The task is to find the shear strain between [110] and [001] at which NiSi2 (fluorite) has a maximum zone-centre phonon frequency without LO shift of 277 cm⁻¹, within 1 cm⁻¹. The calculations use MACE-MPA-0 in MACE 0.3.16. Results can be obtained at 0, +2.25, +4.5 and +6.75 % only.

The search begins at 0 %, which gives 269 cm⁻¹.

The first run used an end setting. Its result is too low. So the remaining candidates all lie on one side. The run at +4.5 % comes next. It yields 286 cm⁻¹.

By a straight line through the last two results, the target lies at about +2.1 %. The nearest setting available is +2.25 %. There the result is 277 cm⁻¹.

This is within the tolerance. The search ends.